## How the lattice parameter b of TiCu3O4 (P2/m) depends on pressure: status of the search

My target is a lattice parameter b of 2.964 Å for TiCu3O4 (P2/m), with a tolerance of 0.002 Å. I vary the pressure and calculate each setting with MACE-MPA-0 in MACE. I can only run calculations at the following settings: 0, 1.5, 3 and 4.5 GPa.

My first calculation was at 0 GPa. The result is 2.987 Å. The value so far was too high. Since pressure usually shortens the lattice parameters, I moved to 1.5 GPa, on the side this points to, and obtained 2.975 Å. Fitting a line to the last two runs puts the target at about 2.9 GPa, so I went to 3 GPa as the nearest setting. It gives 2.964 Å. That is close enough to the target of 2.964 Å, and the search ends here.

The table below lists all the runs I have described so far, in the order I made them.

| pressure (GPa) | b (Å) |
|---|---|
| 0 | 2.987 |
| 1.5 | 2.975 |
| 3 | 2.964 |